Question: which of the 8 crystals of space group I-4 that contain oxygen reaches a band gap of 5.405 eV, within 0.200 eV? It is answered by calculating one candidate at a time with GLLB-SC in GPAW. The crystal structures were relaxed beforehand with another method, r2SCAN. For all candidates, the mean atomic mass is given below:

\begin{tabular}{lr}
\hline
candidate & mean atomic mass (u) \\
\hline
AlPO4 & 20.3 \\
Zr2HfTiO8 & 44.7 \\
BPO4 & 17.6 \\
ZrHfTi2O8 & 41.1 \\
ZrHfTiGeO8 & 43.2 \\
SnSiO4 & 35.1 \\
BeTeO4 & 33.4 \\
GaPO4 & 27.4 \\
\hline
\end{tabular}

For crystals of space group I-4 that contain oxygen, earlier results suggest that a higher mean atomic mass mostly comes with a smaller band gap. The candidates are picked with this in mind. Starting with SnSiO4, the result is 6.497 eV. Since the value is too high, the search moves to a higher mean atomic mass. The choice is ZrHfTi2O8 (41.1 u), which gives 5.535 eV. Match found. The search is complete after two runs.